Determination of the strain along [11-20] under uniaxial stress at which CdHgS2 (P3m1) attains a specified transverse strain

The aim is a transverse strain of -0.8 % (tolerance 0.1 %) for CdHgS2 (P3m1), to be reached by adjusting the strain along [11-20] under uniaxial stress. All runs are carried out with VASP at the PBEsol level. Only the settings -2, -1, +1 and +2 % can be used for runs.

Starting at -2 %, the calculation yields 0.7 %. Because a crystal that is stretched in one direction usually shrinks across it, a value that is too high indicates on which side the search should continue. Accordingly, -1 % is tried next, and 0.4 % is obtained.

From a straight line through the two latest points, the target is expected at about +3.0 %. A run at +2 %, the nearest possible setting, gives -0.8 %. The target of -0.8 % is thus reached within the tolerance, and the search ends here.